Searching crystals that contain indium for a chosen formation energy

Among 12 crystals that contain indium, we look for one with a formation energy of −0.25 eV/atom, within 0.04 eV/atom. We calculate candidates one by one with PET-OMAD-S+D3(BJ) in UPET 0.3.1. We already know the volume per atom of each candidate from previous calculations. The values are as follows.

| candidate | structure | volume per atom (Å³) |
|---|---|---|
| Y3Sc2Al6InN12 | P31m | 12.99 |
| Al2GaInN4 | I-42m | 11.61 |
| AlIn2As3 | C222_1 | 25.48 |
| In2SbAs | P-4m2 | 30.27 |
| GaIn2Sb2As | Imm2 | 29.22 |
| AlIn3Sb2As2 | Fmm2 | 28.85 |
| InN | wurtzite | 15.23 |
| Zn2In2S5 | P6_3mc | 20.91 |
| AlGaIn2P4 | R3m | 22.17 |
| Al2GaIn2As5 | R3m | 24.20 |
| In2CuAuTe2Se2 | C2 | 27.30 |
| AlIn2SbAs2 | Imm2 | 27.49 |

For crystals that contain indium, earlier results link a larger volume per atom to a higher formation energy in most cases. We let this steer the search. We start with In2CuAuTe2Se2, whose formation energy comes out at −0.15 eV/atom. The value is too high. Next comes AlIn2As3, whose volume per atom of 25.48 Å³ is smaller, and it gives −0.20 eV/atom. A straight line through the last two results puts the target at a volume per atom of about 23.66 Å³. Of the candidates left, Al2GaIn2As5 comes nearest (24.20 Å³), and it gives −0.22 eV/atom. With this crystal the search is complete after three runs, since it is the one we are looking for.